**Screening crystals of space group I4/m for a chosen formation energy**

Which of 15 crystals of space group I4/m has a formation energy of -0.4079 eV/atom, within 0.1000 eV/atom? I calculated the formation energy with r2SCAN in the unnamed code, one candidate at a time.

The mean atomic mass of each candidate is already known and is listed below.

| candidate | mean atomic mass (u) |
|---|---|
| Sc5GeTe4 | 80.78 |
| Ta8Ni3Pt | 151.56 |
| Pt4W | 192.83 |
| Sr2ZrHfO6 | 54.09 |
| Pd4W | 121.90 |
| VPt4 | 166.25 |
| Ca2ZrNbO6 | 36.03 |
| Sr2TiPbO6 | 52.63 |
| Ni4W | 83.72 |
| Zr5Se4 | 85.78 |
| Ca2TiRuO6 | 32.51 |
| Mg4CuO5 | 24.08 |
| CdSn4Se5 | 98.21 |
| Sr2GaSbO6 | 46.27 |
| Ti5Se4 | 61.69 |

Among crystals of space group I4/m, earlier results show that those with a higher mean atomic mass mostly have a higher formation energy. I used this to guide the choice.

For the first candidate, Sr2ZrHfO6, the formation energy is -3.6168 eV/atom.

The result lies below the target, so the next candidate was Pt4W, with a higher mean atomic mass of 192.83 u. Its result is -0.2766 eV/atom.

The result lies above the target, so the next candidate was VPt4, with a lower mean atomic mass of 166.25 u. Its result is -0.3895 eV/atom.

This crystal is the one I was looking for.